This example searches among 10 crystals of three elements. The goal is a formation energy of -1.90 eV/atom, within 0.04 eV/atom. Each run calculates one candidate with PBEsol in the unnamed plane-wave code.

We already know the volume per atom of every candidate from earlier calculations. The values are as follows.

\begin{tabular}{lrr}
\hline
candidate & structure & volume per atom (Å³) \\
\hline
Ta3NbSi2 & Fmm2 & 15.9 \\
Cr3PO7 & R3m & 11.3 \\
LiPd2Ge & Heusler & 13.4 \\
GaIn2N3 & I-4m2 & 14.0 \\
LuPt4P2 & P4\_2/mnm & 15.8 \\
AgAu2Pt3 & Amm2 & 15.9 \\
Ag3PO4 & R3c & 13.5 \\
ThIrPb & P-62m & 22.9 \\
Al3Sb2As & P3m1 & 27.0 \\
TiAl4Cu & I4/mmm & 18.2 \\
\hline
\end{tabular}

To choose, we look at earlier results for crystals of three elements. There, a higher formation energy mostly goes with a larger volume per atom. We start with Ag3PO4. The result is -1.06 eV/atom. Too high. We move to a smaller volume per atom and choose Cr3PO7 (11.3 Å³). This gives -1.91 eV/atom. This crystal is the one we were looking for.